### K2Sr8Si3S5 (Fmm2): lattice parameter c as controlled by pressure

The question addressed here is what pressure gives K2Sr8Si3S5 (Fmm2) a lattice parameter c of 10.8877 Å, to within 0.0080 Å. Each step is a calculation with SevenNet-l3i5, carried out in SevenNet. The available settings are limited to 0, 0.5, 1 and 1.5 GPa.

The first run, at 0.5 GPa, gives 11.0061 Å. It is known that pressure usually shortens the lattice parameters. As the value at this point was too high, 1.5 GPa was chosen next and returned 10.8833 Å. The value is accepted, being within the tolerance, and the search ends. For exactly 10.8877 Å, interpolation between runs gives a setting of about 1.464 GPa.